This memo reports a search for the thickness of a film with (110) faces at which GaAs (zinc blende) has an ionisation energy of 5.238 eV, to within 0.006 eV. All runs use HSE06@PBE in GPAW. Prior to the calculations, each structure was relaxed with PBE. Runs are available only at 6.1, 10.2, 14.2 and 18.3 Å.

Starting at 14.2 Å yields 5.249 eV.

Too high. With only one point the direction is unclear, so 6.1 Å was tried next, giving 5.373 eV.

Going the other way, a run at 18.3 Å gives 5.235 eV.

That is within tolerance of the target, so the search stops here.